**Finding the biaxial strain in the (010) plane that gives Zr2ZnNiGe2 (Immm) a chosen mean nearest-neighbour distance**

At which biaxial strain in the (010) plane does the mean nearest-neighbour distance of Zr2ZnNiGe2 (Immm) reach 2.620 Å, within 0.002 Å? We answer this with PBE calculations in CP2K 2026.2. The calculations cover only the settings -2.4, -1.6, -0.8 and 0 %.

A first calculation at 0 % returns 2.647 Å.
The value so far is too high. Since stretching a crystal usually moves its atoms apart, the next run moves to -0.8 %, which gives 2.634 Å.
A linear estimate from the last two runs places the target near -1.66 %. We run at -1.6 %, the closest available setting, and obtain 2.619 Å.
Here the result reaches the target of 2.620 Å within the tolerance, and the search ends.

All runs from the preceding discussion appear in the table below in the order of their execution.

| strain (%) | mean nearest-neighbour distance (Å) |
|---|---|
| 0 | 2.647 |
| -0.8 | 2.634 |
| -1.6 | 2.619 |